In this exercise, we search 13 crystals of two elements for one with a minimum direct gap of 1.9 eV, to within 0.2 eV. Each candidate is calculated separately with mBEEF in VASP 6.6.1.

From earlier calculations we already know the volume per atom of every candidate. Here they are:

| candidate | volume per atom (Å³) |
|---|---|
| ZnTe (zinc blende) | 29.19 |
| Si7Sn (R3m) | 21.57 |
| MoN2 (P6_3/mmc) | 9.38 |
| SiO2 (rutile) | 7.77 |
| Y2O3 (P-3m1) | 13.66 |
| CdS (rock salt) | 20.65 |
| CdS (zinc blende) | 25.80 |
| CdSe (zinc blende) | 29.30 |
| CdTe (wurtzite) | 35.47 |
| TiO2 (I4_1/amd) | 11.39 |
| BP (wurtzite) | 11.51 |
| AlN (rock salt) | 8.12 |
| LiN3 (C2/m) | 10.97 |

Earlier results tell us something useful here: among crystals of two elements, the minimum direct gap is mostly smaller when the volume per atom is larger. The choice of candidates follows this trend.

First we calculate Y2O3 and obtain 5.3 eV.

We need a lower result, which points to a larger volume per atom. ZnTe, with 29.19 Å³, gives 1.6 eV.

The result is below the target. We therefore pick a crystal with a smaller volume per atom, CdS (zinc blende) (25.80 Å³), and get 1.8 eV.

We are within the tolerance now, so the search stops here with this crystal after three runs.